We seek the share of Co replaced by Ru at which the mean nearest-neighbour distance of LuCo3B2 (P6/mmm) comes to 2.209 Å, within 0.009 Å. Each run is a calculation with r2SCAN in VASP. Only the settings 0, 16.7, 50, 83.3 and 100 % can be computed.

The first run, at 50 %, gives 2.237 Å. The value exceeds the target. To learn the direction, we try 0 %, which gives 2.188 Å. A straight line through the last two runs reaches the target at about 21 %. The nearest available setting is 16.7 %, and it gives 2.192 Å. No available setting meets the target of 2.209 Å. The two neighbouring settings 16.7 % and 50 % give results on either side of it. Both miss the tolerance. The nearest result is that of 16.7 %, which gives 2.192 Å. Linear interpolation places the target at about 29 %.

The following table gathers the runs just described. Their order is the order of execution.

| share replaced (%) | mean nearest-neighbour distance (Å) |
|---|---|
| 50 | 2.237 |
| 0 | 2.188 |
| 16.7 | 2.192 |